To find the biaxial strain in the (001) plane that brings the phonon-limited hole mobility at 300 K of Cd2SeS (P-4m2) to 45.83 cm²/(V s) (within 1.00 cm²/(V s)), I ran a series of PBEsol calculations in Quantum ESPRESSO 7.5. The mobility also draws on other calculations: HSE06 bands from VASP, and GGA electron–phonon couplings from Quantum ESPRESSO. I can only run the calculations at -2.4, -1.6, -0.8 and 0 %, so the answer has to come from one of those settings.

I started at 0 % and got 42.91 cm²/(V s).

A run at one limit of the range gave a value that is too low. The search can only move inward from there. Next comes -0.8 %, with a result of 49.51 cm²/(V s).

Between the neighbouring settings -0.8 % and 0 %, the result crosses 45.83 cm²/(V s), yet both miss the tolerance. The best I have is 0 %, at 42.91 cm²/(V s). If you draw a straight line between the two, it reaches 45.83 cm²/(V s) at about -0.35 %.